Which of 11 crystals of space group P-43m has a shear modulus of 25 GPa, within 3 GPa? Calculations with PET-OMAD-S in UPET 0.3.1 are run for one candidate at a time. Previous calculations have determined the mean nearest-neighbour distance of all candidates. The table gives these results.

```
candidate    mean nearest-neighbour distance (Å)
InB3As4                                     2.20
Li4AlGa3C4                                  2.12
Al4Sb3P                                     2.51
Li4Al4SiGe3                                 2.56
Na2Mg3Te4                                   2.87
Zn3CdSe4                                    2.47
NaLi7Se4                                    2.60
NaLiZn3Te4                                  2.68
Ga3AlAs4                                    2.46
Na3LiCl4                                    2.49
Mg4TiN4                                     2.07
```

Earlier results for crystals of space group P-43m show that the mean nearest-neighbour distance and the shear modulus mostly move in opposite directions. This trend guides the choice of candidates. Mg4TiN4 is calculated first. The result is 75 GPa. This result is too high. A crystal with a larger mean nearest-neighbour distance is taken next. This is Zn3CdSe4, with a mean nearest-neighbour distance of 2.47 Å, and it gives 25 GPa. This crystal meets the target of 25 GPa within the tolerance. Two runs were needed in total.